# Finding the biaxial strain in the (10-10) plane that gives Zn3Cd2O5 (R3m) a chosen mean nearest-neighbour distance

At which biaxial strain in the (10-10) plane does the mean nearest-neighbour distance of Zn3Cd2O5 (R3m) come to 2.0325 Å, within 0.0010 Å? Calculations with CHGNet 0.3.0+D3(BJ) in the chgnet package give the answer. Calculations are available only at the following settings: -1.5, 0, +1.5 and +3 %.

A first calculation at +1.5 % yields 2.0253 Å.

Given that the value is too low and that stretching a crystal usually moves its atoms apart, the appropriate next setting is +3 %. It yields 2.0330 Å. This is within the tolerance, so the search stops here.